This section searches 11 crystals that contain oxygen for one with a volume per atom of 15.958 Å³ to within 0.200 Å³, calculating the volume per atom of each candidate in turn with PBE in VASP. Each candidate is listed with its mean atomic mass, which is already known.

```
candidate  structure  mean atomic mass (u)
LaTiO3          P3m1                  47.0
AlInAg2O4       C2/m                  52.7
Ba2NdNbO6       C2/m                  60.8
La2TiPbO6       I4/m                  62.9
LuY3O6            Cm                  53.8
ZrTiNb2O8      P-42m                  37.7
MgCdW2O8          P2                  52.7
ZnAlTlO4         R3m                  51.5
SrPb2TeO6      Fm-3m                  72.6
MgRuO3          C2/c                  34.7
CaBHO3        P2_1/c                  16.6
```

Earlier results for crystals that contain oxygen show that those with a higher mean atomic mass mostly have a larger volume per atom. This guides the choice of candidates.

Starting with AlInAg2O4 gives 13.302 Å³. The result is too low. SrPb2TeO6, with a higher mean atomic mass of 72.6 u, follows and gives 15.859 Å³. This meets the target within the tolerance, and the search among the crystals ends here.